Calculations with LDA in Quantum ESPRESSO were used to find at which pressure the lattice parameter c of Pd3Ir (P-6m2) came to 17.6970 Å, within 0.0070 Å. At no setting other than 0, 2, 4 and 6 GPa was a run possible.

The search began at 0 GPa, where the calculation gave 17.7914 Å.

The result up to this point was too high. Because pressure usually shortens the lattice parameters, the setting was changed to 4 GPa. This gave 17.6973 Å. This lay within the tolerance, and no further settings were tried.